## Locating a target maximum zone-centre phonon frequency without LO shift among crystals of four elements

Among 11 crystals of four elements, the search is for one with a maximum zone-centre phonon frequency without LO shift of 661.85 cm⁻¹ within 20.00 cm⁻¹, using PET-MAD-S 1.6 calculations in UPET 0.3.1, one candidate at a time. The table below lists the mean nearest-neighbour distance for each candidate, taken from earlier calculations.

```
candidate    structure  mean nearest-neighbour distance (Å)
ZrHfMo2N4         P2/m                               2.2208
WGe2SnO8          Cmm2                               1.9370
Ge2BiSb3Se8       C222                               2.8181
Sr2LiInSb2      Pmn2_1                               3.0470
RbNaMg2F6       P4/mmm                               2.1320
Al4GaInN6           Cm                               1.9090
HfMo4CN4          Imm2                               2.1332
Li2HfWS6            R3                               2.3579
BaRh2AsP          I4mm                               2.5757
AlGaSeO6       P-42_1m                               1.8266
WMoSi2Ge2         C2/m                               2.6172
```

The choice draws on earlier results for crystals of four elements: those with a larger mean nearest-neighbour distance mostly show a lower maximum zone-centre phonon frequency without LO shift. The search opens with Al4GaInN6, which gives 799.27 cm⁻¹. With the result too high, HfMo4CN4 is chosen for its larger mean nearest-neighbour distance of 2.1332 Å. It yields 664.51 cm⁻¹. This crystal is the one the search was looking for, found after two runs.